Target: maximum atomic spin moment of K2ReCl2F4 (P4/mmm) equal to 2.04 μB within 0.03 μB, varying pressure. Method PBE, code SIESTA 5.4.2. The setting can only take the values 0, 3, 4.5 and 6 GPa.

I began at 0 GPa and got 2.61 μB. Result of the first run is too high, and it was taken at the outermost setting. The search therefore continues on the only side left, with 3 GPa, giving 2.24 μB.

The last two runs, joined by a straight line, reach the target at roughly 4.6 GPa. At 4.5 GPa, the nearest possible setting, the result is 2.17 μB. A straight line through the last two runs hits the target at about 7.3 GPa. The nearest available setting is 6 GPa, which gives 2.05 μB. This meets the target within the tolerance. Total: four runs.